This section follows a search for the strain along [111] under uniaxial stress that brings the minimum direct gap of ZnGa2O4 (spinel) to 4.31 eV, with a tolerance of 0.01 eV, based on HSE06@PBE runs in GPAW. Before these calculations, all structures were relaxed with PBEsol. Runs are available at 0, +1, +2 and +3 % and at no other settings, which means the setting in question can only be one of these.

At 0 %, the first value obtained is 4.47 eV.

The first run sat at one end of the available settings, and its value came out too high. That left settings on one side only, so the search moved to +1 %, which gave 4.39 eV.

Drawing a straight line through the two most recent points puts the target at roughly +2.0 %, and the run at +2 %, the nearest available setting, yields 4.31 eV.

This satisfies the tolerance, and the search is complete.